Selecting one of the crystals of space group Fm-3m by its mean nearest-neighbour distance

PBE calculations in VASP are run on 12 crystals of space group Fm-3m, one at a time, until one shows a mean nearest-neighbour distance of 2.8669 Å within 0.0400 Å. The mean atomic mass of each candidate is already known:

| candidate | mean atomic mass (u) |
|---|---|
| K2GaAgF6 | 37.0 |
| Ti3Nb | 59.1 |
| Li3Ga | 22.6 |
| Sr2MgBiO6 | 50.5 |
| LaMg3 | 53.0 |
| Cs2PbCl6 | 76.2 |
| Rb2NaCrF6 | 36.0 |
| Cs2TlAuBr6 | 114.7 |
| La2ScInO6 | 53.4 |
| Ca6BiSbN2 | 59.9 |
| K2YAuCl6 | 57.7 |
| CsTlI3 | 143.6 |

The choice follows a trend from earlier results for crystals of space group Fm-3m: where the mean atomic mass is higher, the mean nearest-neighbour distance is mostly larger as well. For Li3Ga, the first candidate, the calculated mean nearest-neighbour distance is 2.7496 Å. The last result is below the target, so Rb2NaCrF6 follows, whose mean atomic mass of 36.0 u is higher. It yields 2.2005 Å. Rb2NaCrF6 goes against the rule of thumb, since its result lies further from the target. The mean atomic mass alone does not decide the outcome. To raise the value, the next choice has a higher mean atomic mass: Cs2PbCl6, with 76.2 u, giving 2.8531 Å. The result meets the target, so this crystal ends the search.